Among 10 crystals that contain germanium, one with a minimum direct gap within 0.10 eV of 2.96 eV is sought. Calculations with LDA in VASP are run for one candidate at a time. Before these calculations, the crystal structures had been relaxed with PBEsol. Already available for all candidates is the mean atomic mass, given in this table.

```
candidate  structure  mean atomic mass (u)
WGeO5           I4mm                    48
Sr4GeSnO8       C2/m                    48
Mg2GeSnO6         R3                    34
LuTaGe2O6     P4/mmm                    60
Si3Ge3N8          R3                    30
GeSnTeS          R3m                    88
Si3Ge5          P3m1                    56
SrTi2GeO6     P4/mmm                    35
ZrGeO4          C2/m                    38
GeSnO4          Cmmm                    43
```

Earlier results for crystals that contain germanium show that those with a higher mean atomic mass mostly have a smaller minimum direct gap. This guides the choice of candidates. Starting with SrTi2GeO6, the calculation gives 2.07 eV. Since the value is below the target, a candidate with a lower mean atomic mass is chosen: Si3Ge3N8, at 30 u. Its result is 2.99 eV. The search ends here, since this crystal meets the target of 2.96 eV.